# Search for a specified work function among films that contain potassium

The task is to identify which of 8 films that contain potassium has a work function of 2.7 eV, within 0.1 eV. The work function is calculated for one candidate at a time with r2SCAN in VASP 6.6.1.

The candidates and their mean nearest-neighbour distance, as obtained in earlier calculations, are listed in the table below.

| candidate | crystal structure | film | mean nearest-neighbour distance (Å) |
|---|---|---|---|
| KCrS2(11-20) | R-3m | 3.6 Å | 2.516 |
| KNi2Se2(101) | I4/mmm | 11.1 Å | 2.493 |
| K2PbPCl(100) | Cmmm | 6.5 Å | 2.983 |
| K2Au3(100) | Immm | 7.3 Å | 2.964 |
| KHg2(110) | Imma | 4.3 Å | 3.237 |
| KSnAs(10-10) | P6_3mc | 14.2 Å | 2.892 |
| KNi2Sb2P2(100) | Immm | 12.6 Å | 2.424 |
| KLaNb2O6(100) | I-42m | 11.3 Å | 2.091 |

Within films that contain potassium, earlier results show a smaller work function for most of those with a larger mean nearest-neighbour distance. This serves as a guide in choosing among the candidates.

For KSnAs(10-10), the first candidate, the calculated work function is 3.4 eV. To lower the result, the next crystal has a larger mean nearest-neighbour distance: KHg2(110), at 3.237 Å. Its calculation gives 2.7 eV. This crystal meets the target of 2.7 eV within the tolerance and is the one sought.